### Tuning the band gap of AlAgTe2 (I-42d) by share of Te replaced by Se

Which share of Te replaced by Se gives AlAgTe2 (I-42d) a band gap of 2.33 eV? The tolerance is 0.01 eV. Runs with HSE06 in VASP settle this. Runs are available only at the following settings: 0, 50, 75 and 100 %.

Starting at 50 % gives a value of 2.08 eV. The target is higher. With one run only, the way to go is unclear. The next run is at 0 %. It gives 2.07 eV. The step led away from the target. The next run is at 75 %. It gives 2.18 eV. The value moved toward the target without reaching it. The next setting is 100 %. It yields 2.33 eV. The result matches the target of 2.33 eV within the tolerance. The search stops after four runs.